## Determination of the share of Si replaced by C that yields a prescribed density in Si (diamond)

At which share of Si replaced by C does the density of Si (diamond) come to 3.28 g/cm³, within 0.02 g/cm³? This is determined below with PET-OMat-S in UPET 0.3.1. The settings considered here are restricted to 0, 37.5, 62.5, 75 and 100 %.

The first run, at 100 %, yields 3.50 g/cm³. Since the result at the outermost setting already exceeded the target, only settings on one side were left. The calculation was then repeated with 75 %, which gave 3.29 g/cm³. The result is therefore sufficiently close to the target of 3.28 g/cm³, and no further runs were needed.